Minimum direct gap of Si2GeSnO8 (Pm) as a function of biaxial strain in the (001) plane

The task is to determine the biaxial strain in the (001) plane that brings the minimum direct gap of Si2GeSnO8 (Pm) to 2.27 eV, allowing a deviation of 0.02 eV. Each run is a PBE calculation in VASP 6.6.1. The crystal structures were relaxed beforehand with PBEsol. Consider only -1.5, -0.75, 0, +0.75 and +1.5 %, since runs at any other setting are not possible here.

The first run, at 0 %, gives 2.37 eV. Too high. To learn which way to move, a second run follows at +1.5 %, giving 2.19 eV. From the last two runs, a linear estimate gives +0.83 %. The run at the nearest setting, +0.75 %, yields 2.28 eV. The result is within the tolerance of the target value, so no further run is needed. The search took three runs.

For reference, every run is collected in the following table, in order of execution.

| strain (%) | minimum direct gap (eV) |
|---|---|
| 0 | 2.37 |
| 1.5 | 2.19 |
| 0.75 | 2.28 |